# Search for a specified mean nearest-neighbour distance among crystals that contain selenium

The task is to identify which of 9 crystals that contain selenium has a mean nearest-neighbour distance of 2.42 Å, within 0.01 Å. The mean nearest-neighbour distance is calculated for one candidate at a time with PBE in VASP 6.6.1.

Each candidate is listed below together with its known mean atomic mass.

| candidate | structure | mean atomic mass (u) |
|---|---|---|
| Zn2InAgSe4 | I-42m | 84 |
| GeSe2O6 | P2_1/c | 36 |
| Zn8Te3Se2S3 | Pm | 72 |
| Zn5CdSe3S3 | P3m1 | 64 |
| Hg2SeS | R3m | 128 |
| Zn8Te3Se4S | P3m1 | 78 |
| Mg3TeSeS | Imm2 | 52 |
| YAgSe2 | P3m1 | 89 |
| Ta4GaTe4Se4 | F-43m | 125 |

For crystals that contain selenium, earlier results indicate that the mean nearest-neighbour distance is mostly larger where the mean atomic mass is higher. This trend is used to select the next candidate.

The initial candidate is Zn8Te3Se4S, which gives 2.51 Å.

With the result too high, a candidate with a lower mean atomic mass is selected, namely Zn8Te3Se2S3 at 72 u. It yields 2.46 Å.

The linear estimate based on the last two results corresponds to a mean atomic mass of approximately 67 u. The next candidate is therefore Zn5CdSe3S3, with 64 u, which gives 2.42 Å.

This crystal meets the target of 2.42 Å within the tolerance and is the one sought.